**The band gap of ScInN2 (R-3m) as a function of biaxial strain in the (0001) plane**

The aim is to find the biaxial strain in the (0001) plane that brings the band gap of ScInN2 (R-3m) to 1.01 eV, within 0.01 eV. Each run is a PBE calculation in FLEUR MaX-R8.1. For reference, the available settings are -0.5, 0, +0.5 and +1 %, and no others.

Starting at 0 %, the calculation gives 1.04 eV.
That lies too high. To see how the value responds, a second run follows at -0.5 %, giving 1.01 eV.
With this, the target of 1.01 eV is reached within the tolerance, and no further runs are needed.